### Which strain along [100] under uniaxial stress gives Mg2As2O7 (C2/m) the wanted uniaxial stress

Finding the strain along [100] under uniaxial stress at which the uniaxial stress of Mg2As2O7 (C2/m) is -1.9 GPa, within 0.2 GPa, took several PET-OMat-S calculations in UPET, which I describe below. The settings open to us are -2, -1, +1 and +2 %, and no other values can be run.

My starting point was -1 %, and the result there was -0.9 GPa.
Since the value was too high and more stretching needs more tensile stress, the sensible next step was -2 %. It gave -1.8 GPa.
This run, at -2 %, gave -1.8 GPa, which is close enough to -1.9 GPa, and so two runs were enough.